I look for an effective hole mass of 2.1 mₑ, within 0.1 mₑ, among 11 crystals of four elements. Each candidate is calculated separately with r2SCAN in GPAW. All structures had been relaxed with PBEsol first. Earlier calculations give the minimum direct gap of each candidate:

| candidate | structure | minimum direct gap (eV) |
|---|---|---|
| AlIn2As2P | P3m1 | 1.023 |
| CsTiTlCl6 | P3m1 | 2.534 |
| Li2BiSbO6 | R3 | 1.677 |
| CaCdC2O6 | R-3 | 5.080 |
| AlB3P2N2 | P3m1 | 0.948 |
| Sc2AlInN4 | Pmmm | 1.296 |
| KInP2S7 | C2 | 2.508 |
| SrLi4Se2Cl2 | P4/mmm | 3.413 |
| Ga4InBN6 | P3m1 | 1.166 |
| Al2InAs2P | I-4m2 | 1.714 |
| YAl2InO6 | P-3m1 | 3.639 |

Previous results for crystals of four elements link minimum direct gap and effective hole mass. Those with a larger minimum direct gap mostly have a larger effective hole mass, and I choose on that basis.

1. I begin with Sc2AlInN4 and get an effective hole mass of 0.4 mₑ.
2. That is below the target. Next is YAl2InO6, with a larger minimum direct gap of 3.639 eV. Result: 1.7 mₑ.
3. Too low a result was obtained, and the next candidate, CaCdC2O6, was picked for its larger minimum direct gap of 5.080 eV. Its result is 2.0 mₑ.

This crystal fits, which ends the search.